Using PBE in FLEUR, we calculate the minimum direct gap of 10 crystals that contain tantalum one by one until a value of 1.507 eV, within 0.100 eV, is found. The crystal structures used here had been relaxed beforehand with PBEsol.

As a guide, the following table lists the known mean atomic mass of each candidate.

```
candidate          mean atomic mass (u)
ScTaO4 (P2_1)                        48
TaAlN2O (C2/m)                       50
NaTaSO2 (P4/mmm)                     54
TaPb2BiO6 (Fm-3m)                    90
Li2TaNbO6 (R3)                       38
Li2TaNbO6 (R-3)                      38
TaNbGeO6 (P4_2nm)                    49
K2TaNbO6 (P4/mmm)                    45
TaIrO4 (P2_1/c)                      73
Li2TaNbO6 (Fm-3m)                    38
```

To guide the choice, we rely on earlier results for crystals that contain tantalum: in these, a higher mean atomic mass is mostly found together with a smaller minimum direct gap. The search opens with ScTaO4, which gives 3.264 eV. We are above the target, so a crystal with a higher mean atomic mass comes next. For TaPb2BiO6, with 90 u, the value is 0.885 eV. If the value changed linearly with the mean atomic mass, the target would lie at about 79 u. Of the candidates still open, TaIrO4 (73 u) is the closest, and it gives 0.388 eV. Contrary to the rule of thumb, TaIrO4 takes us further from the target. The mean atomic mass evidently does not decide the matter alone, and we continue. Since the value is too low, we choose NaTaSO2, which has a lower mean atomic mass of 54 u. The calculation yields 1.472 eV. This value lies within the tolerance of the target, so this crystal is the one we were looking for.